The pressure at which RuWO5 (I4mm) reaches a chosen density

We look for the pressure that brings the density of RuWO5 (I4mm) to 5.244 g/cm³, allowing a deviation of 0.010 g/cm³. Each run uses PBEsol in Quantum ESPRESSO 7.5. Keep in mind that the crystal can be computed at 0, 1.5, 3 and 6 GPa only.

The first run, at 0 GPa, gives 5.169 g/cm³. The value so far is too low. Since pressure raises the density, the next setting to try is 1.5 GPa, which gives 5.238 g/cm³. Since this value lies within the tolerance, no further run is needed.